Calculations with PBE+D3(BJ) in CP2K 2026.2 were made, one candidate at a time, to find which of 11 crystals that contain zinc had a band gap of 5.484 eV within 0.080 eV. These calculations used structures relaxed previously with PBEsol. For all candidates the mean atomic mass was known in advance:

| candidate | structure | mean atomic mass (u) |
|---|---|---|
| Zn2SiSnO6 | R3 | 37.35 |
| Mg2Zn2Te3S | Pm | 74.28 |
| Zn2AlGa2InO8 | Pm | 38.57 |
| MgZn2O3 | R3 | 33.84 |
| MgZnSnO4 | Imma | 38.91 |
| CaZn4Cu | Cmmm | 60.86 |
| MgZnGeO4 | Imma | 32.33 |
| Mg3ZnF8 | Immm | 24.19 |
| Zn2As2O7 | C2/m | 35.69 |
| Mg2Zn3Te5 | Imm2 | 88.28 |
| Zn2CdO3 | R3 | 48.53 |

Earlier results for crystals that contain zinc showed that those with a higher mean atomic mass mostly had a smaller band gap. This guided the choice of candidates.

CaZn4Cu came first and gave a band gap of 0.000 eV.

Being too low, the result pointed to a lower mean atomic mass. Mg3ZnF8 (24.19 u) was calculated next and gave 5.497 eV.

This was the crystal that was sought, and the search stopped after two runs.